Among 13 crystals of three elements, a crystal with a net spin moment per atom of 1.093 μB, within 0.060 μB, was sought by calculating the net spin moment per atom of one candidate after another with r2SCAN in the unnamed plane-wave code.

The mean nearest-neighbour distance of each candidate is known from earlier calculations and is listed in the following table.

```
candidate          mean nearest-neighbour distance (Å)
TiAlRu (I4mm)                                     2.61
FeCoPt2 (F-43m)                                   2.63
Mn2Fe3Pd7 (Fmmm)                                  2.66
CrCdF6 (R-3)                                      1.88
Ni2AgIr3 (P3m1)                                   2.57
TiCo2Sn (Heusler)                                 2.62
TiCrO3 (R3c)                                      1.97
NiAuF6 (R-3)                                      1.94
NiAuF6 (P3)                                       1.94
Co2Ni4Pt3 (C2/m)                                  2.52
MnNi2Ge (Heusler)                                 2.50
Eu2TeS (P4/mmm)                                   3.13
FeRu2Pb (Heusler)                                 2.72
```

Earlier results for crystals of three elements show that those with a larger mean nearest-neighbour distance mostly have a larger net spin moment per atom, and this trend guided the choice. The first candidate is Co2Ni4Pt3, whose net spin moment per atom comes out as 0.923 μB. Too low a value calls for a larger mean nearest-neighbour distance, so Ni2AgIr3, with 2.57 Å, follows and gives 0.314 μB. With Ni2AgIr3, the result moved away from the target despite the rule of thumb, a sign that the mean nearest-neighbour distance does not account for everything. As the value is below the target, FeRu2Pb is chosen next for its larger mean nearest-neighbour distance of 2.72 Å, and it gives 1.122 μB. Its result meets the target of 1.093 μB within the tolerance, which identifies it as the crystal sought.